The aim is to find, among 13 crystals that contain carbon, a crystal whose density of states near the Fermi level is 0.32 states/eV per atom within 0.02 states/eV per atom. We calculate one candidate after another, using AM05 in SIESTA. The crystal structures had been relaxed with PBE before these calculations. The table below lists the known mean atomic mass of each candidate.

| candidate | structure | mean atomic mass (u) |
|---|---|---|
| TaC | rock salt | 96.48 |
| Ta5Al2C3 | R-3m | 99.47 |
| GeSn3C2 | P3m1 | 75.46 |
| CrRuCN | R3m | 44.77 |
| Zr4CN3 | R-3m | 52.37 |
| Ti2SiC | P2_1/m | 33.96 |
| CrMoCN | R3m | 43.49 |
| ZrTa2C3 | Immm | 81.53 |
| Ta2Nb4C3 | C2/m | 85.51 |
| Co2SeC | Pmn2_1 | 52.21 |
| NbWC2 | R-3m | 75.19 |
| Ti3AlC | Pm-3m | 36.52 |
| GePb3C2 | P3m1 | 119.71 |

For crystals that contain carbon, earlier results suggest that the density of states near the Fermi level is mostly lower where the mean atomic mass is higher. We let this guide the search.

NbWC2 goes first, with a density of states near the Fermi level of 0.43 states/eV per atom. The value is too high. Ta2Nb4C3 has a higher mean atomic mass, namely 85.51 u, so it comes next, giving 0.35 states/eV per atom. The straight line through the last two results meets the target at a mean atomic mass of about 89.38 u, so TaC, with 96.48 u, comes next. It gives 0.32 states/eV per atom. With 0.32 states/eV per atom, TaC meets the target of 0.32 states/eV per atom, and the search ends after three runs.